Tuning the in-plane stress of Sr2TiSnO6 (Fm-3m) through the biaxial strain in the (001) plane

The question here is which biaxial strain in the (001) plane brings the in-plane stress of Sr2TiSnO6 (Fm-3m) to 6.768 GPa within 0.700 GPa, and we address it with PET-MAD-S 1.6 in UPET. Because the runs could be performed only at -2, -1, +1 and +2 %, the search for the wanted value is restricted to these settings.

The first run, at +1 %, gives 3.412 GPa.

The value so far was too low. Because more stretching needs more tensile stress, the next run used +2 %, which gave 6.518 GPa. The value is therefore acceptable, and the search concludes after two runs in total.